### Search over biaxial strain in the (0001) plane for a specified volume per atom of Na3Sc3Ga2N6 (P-6)

The task is to find the biaxial strain in the (0001) plane at which the volume per atom of Na3Sc3Ga2N6 (P-6) reaches 13.80 Å³, to within 0.02 Å³. Calculations with SevenNet-l3i5 in SevenNet are used to answer it. Calculations can only be run at the following settings: -0.8, 0, +0.8 and +1.6 %.

We began at +0.8 %, which gives 13.96 Å³.

With the current result too high, the search moves to 0 %, because stretching a crystal usually gives it more volume. The new value is 13.81 Å³.

The result is within tolerance of the target of 13.80 Å³, and the search closes here.